### Share of As replaced by P needed for a target density of HfNi4As2 (P4_2/mnm)

Which share of As replaced by P brings the density of HfNi4As2 (P4_2/mnm) to 9.56 g/cm³, within 0.04 g/cm³? Calculations with PBEsol, done in VASP, settle this. Calculations can be done at 0, 25, 50, 75 and 100 % and at no other setting.

The first run, at 0 %, gives 10.38 g/cm³. The value from the first run is too high. That run used an extreme setting, so only one direction is left. We take 50 % next. The result is 9.99 g/cm³.

The last step went the right way, but not far enough. The next run is at 75 %. It gives 9.79 g/cm³. Right direction, too short a step. Next run further on, at 100 %: 9.58 g/cm³. This matches 9.56 g/cm³ within the tolerance. The search stops after four runs.